For P (single layer), we look for the strain along a shortest lattice vector under uniaxial stress that brings the ionisation energy to 5.082 eV, within 0.005 eV. Each run uses r2SCAN in GPAW 26.7.0. Before these calculations, we relax the crystal structures with a different method, PBEsol. We can only run calculations at -0.8, 0, +0.8 and +1.6 %, so those are the settings we have to work with.

Running first at −0.8 %, we get 5.111 eV. Starting at an end of the range, we get a value that is too high. That leaves one direction to search in. +0.8 % comes next and gives 5.053 eV. We take a linear estimate through the last two runs: about 0.00 %. The nearest available setting, 0 %, gives 5.082 eV. We are within the tolerance now, so we can stop. In total it takes three runs.